The question here is at which biaxial strain in the (001) plane the in-plane stress of Be2Si (antifluorite) reaches −1.387 GPa, within 0.100 GPa. We answer it with PBEsol calculations in GPAW 26.7.0. Runs can be done at -1, -0.5, +0.5 and +1 %, but not at any setting in between or beyond.

Our starting point is −0.5 %, which gives −0.603 GPa. The value we have is too high, and we know that more stretching needs more tensile stress. That points us to −1 %. This run gives −1.343 GPa. This result is close enough, so no further runs are needed.